Screening of crystals that contain niobium for a target density of states near the Fermi level

The search concerned 9 crystals that contain niobium. A density of states near the Fermi level of 0.398 states/eV per atom, with a tolerance of 0.020 states/eV per atom, was to be found, and the candidates were calculated one at a time at the revTPSS level with VASP. All structures had been relaxed previously, using PBE+D3(BJ). For all candidates, the mean atomic mass was known beforehand. The values are given below.

\begin{tabular}{lr}
\hline
candidate & mean atomic mass (u) \\
\hline
TaNbSeS3 (P3m1) & 75 \\
NaLiNbSe2 (P3m1) & 56 \\
NbInSe2S2 (Pm) & 72 \\
TaNbTe2S2 (P-6m2) & 99 \\
Nb2SeS3 (P3m1) & 60 \\
NbReSeS3 (P3m1) & 76 \\
NbPtSe4 (P2/m) & 101 \\
NaLiNbS2 (P3m1) & 37 \\
NaLiNbO2 (P3m1) & 31 \\
\hline
\end{tabular}

Since, for crystals that contain niobium, a higher mean atomic mass has mostly been accompanied by a higher density of states near the Fermi level in earlier results, candidates are chosen with this in view. For NbReSeS3, calculated first, the result was 0.725 states/eV per atom. A result above the target was obtained, so NaLiNbSe2 was selected, having a lower mean atomic mass of 56 u. The calculation gave 0.399 states/eV per atom. The target of 0.398 states/eV per atom is thus met within the tolerance, and the search is concluded after two runs.